Target: a band gap of 4.141 eV, tolerance 0.100 eV, among 11 crystals of space group C2/m that contain oxygen. The calculations use r2SCAN in the unnamed plane-wave code and treat one candidate at a time.

Each candidate already has a calculated formation energy. The values are these:

```
candidate	formation energy (eV/atom)
Sr4TaAlO8	-3.2521
MgSb2O6	-1.7428
Ba2LaTaO6	-3.3768
SiGeSn2O8	-2.0217
Ca2Ge3O8	-2.3639
SnSiO4	-2.1738
Sr4VAlO8	-3.0987
Sr4NbAlO8	-3.1986
BaMg2Hg3O6	-1.6588
KZr2BiO6	-2.6803
Cs2InCuO2	-0.8736
```

Earlier results on crystals of space group C2/m that contain oxygen guide the selection. Where the formation energy is higher, the band gap is mostly smaller.

For KZr2BiO6, the first candidate, the calculation gives 3.330 eV. That is too low, so the next candidate has a lower formation energy: Sr4NbAlO8, at −3.1986 eV/atom. It gives 2.824 eV. Against the rule of thumb, Sr4NbAlO8 lands further from the target. The formation energy is clearly not the only factor. Since the value is too low, we choose Ba2LaTaO6, whose formation energy is lower at −3.3768 eV/atom. Its result is 4.129 eV. This crystal meets the target of 4.141 eV. The search ends after three runs.